I look among 13 crystals of space group Pmm2 that contain sulfur for one with a volume per atom of 26.665 Å³, within 0.300 Å³. Each candidate is calculated separately with Stillinger-Weber in LAMMPS. The mean atomic mass of each candidate is already known and listed below.

| candidate | mean atomic mass (u) |
|---|---|
| Hg4TeSeS2 | 134.1 |
| ZnCd2TeSeS | 88.1 |
| Cd4Te2SeS | 102.0 |
| Zn4TeSe2S | 72.4 |
| ZnCd3Se2S2 | 78.1 |
| Zn4TeSeS2 | 66.5 |
| Zn2Cd2TeS3 | 72.4 |
| ZnHgTeS | 106.4 |
| Zn4Te2SeS | 78.5 |
| Hg8Te6SeS | 155.1 |
| Zn3CdTe3S | 90.4 |
| Zn2Hg2Te3S | 118.3 |
| Hg4Te2SeS | 146.1 |

Earlier results for crystals of space group Pmm2 that contain sulfur show that those with a higher mean atomic mass mostly have a larger volume per atom. I use this to choose the next candidate.

I start with Zn2Hg2Te3S. The calculation gives 28.455 Å³. I need a lower value, so I go to a crystal with a lower mean atomic mass. For ZnHgTeS, with 106.4 u, I get 26.436 Å³. With this result I have found the crystal I was looking for.